### The ionisation energy of films with (100) faces: a search for a given value

Of 16 films with (100) faces, the aim was to identify one with an ionisation energy of 8.1 eV, to within 0.2 eV. The ionisation energy was obtained with PBE+D3(BJ) in VASP, candidate by candidate. Before these calculations, the structures had been relaxed using PBEsol. Before the search, the band gap of every candidate was available from earlier work, and these values were tabulated as follows.

```
candidate         crystal structure                     film  band gap (eV)
AlPO4(100)                      I-4                   10.1 Å          3.907
Li3SbO4(100)                 I4/mmm                   10.4 Å          1.778
Al2BSbAs2(100)                 Imm2                    7.8 Å          0.703
GeO2(100)                    rutile                    6.6 Å          2.425
In2PN(100)                        –    8 Å, P at the surface          0.872
Si2GeC(100)                  Pmn2_1                    8.5 Å          0.338
Mg2Ge3O8(100)                     –  10 Å, Mg at the surface          3.199
Ga2In3SbAs4(100)               Imm2                    8.5 Å          0.759
SrCdSbF(100)                 P4/nmm                    8.9 Å          0.516
ZnCd4Se3S2(100)                Imm2                    8.3 Å          1.652
In4SbPN2(100)                     –   8 Å, Sb at the surface          1.002
AlIn2As3(100)                  Imm2                    6.3 Å          0.402
Bi2SO2(100)                  I4/mmm                    7.6 Å          1.719
Ga2BSb2As(100)                 Imm2                    4.0 Å          0.860
Ga3SbAs2(100)                 I-4m2                    8.2 Å          0.667
Al3GaInAs5(100)                Imm2                    8.1 Å          0.920
```

The choice was guided by earlier results for films with (100) faces, in which a larger band gap mostly went with a higher ionisation energy.

First, Ga3SbAs2(100) was calculated, with a result of 4.6 eV.

Since the result was too low, the next candidate was chosen with a larger band gap. This was Mg2Ge3O8(100) (3.199 eV), which gave 5.5 eV.

The value fell short of the target, and AlPO4(100), whose band gap of 3.907 eV was larger, was calculated next. It gave 8.4 eV.

The closest value obtained was 8.4 eV, for AlPO4(100). The results up to that point, read together with the rule used to choose candidates, indicated that the wanted crystal would have a band gap between 3.199 eV and 3.907 eV. Because no remaining candidate had a band gap within that range, the search was concluded after three runs without a match.